### Searching over the volume per atom to reach a target pressure for C (bcc)

The task was to find the volume per atom that brought the pressure of C (bcc) to 12 GPa, within 3 GPa. Each run was a BLYP calculation done in VASP. We restricted ourselves to 6.584, 7.183, 7.781 and 8.38 Å³, because no calculations could be carried out at any other setting.

We started at 6.584 Å³ and got 22 GPa. At this point the value was too high. We knew that a smaller volume means a higher pressure, so we chose 7.781 Å³ as the next setting, on the side that this pointed to. It gave −4 GPa. A linear estimate from the last two runs put the target near 7.04 Å³. We used 7.183 Å³, the closest setting we could take, and obtained 6 GPa. We had run out of settings to try. The two neighbouring settings 6.584 Å³ and 7.183 Å³ bracketed the target of 12 GPa, yet both missed the tolerance. Of the two, 7.183 Å³ came closer, giving 6 GPa. A linear estimate between them put the target at roughly 6.96 Å³.